## Finding the biaxial strain in the (001) plane that gives ZrHfW2Mo2 (Imm2) a chosen mean nearest-neighbour distance

The aim is to find the biaxial strain in the (001) plane that gives ZrHfW2Mo2 (Imm2) a mean nearest-neighbour distance of 2.8094 Å, to within 0.0007 Å. Runs with vdW-DF-C09 in SIESTA settle the question. Runs are available only at the following settings: 0, +0.75, +1.5 and +2.25 %.

Starting at 0 %, the calculation gives 2.8179 Å. Since the first value, taken at one end of the available settings, was too high, the remaining candidates all lie on a single side. Next comes +1.5 %, and it gives 2.8098 Å. This is close enough to 2.8094 Å, so no further runs are needed.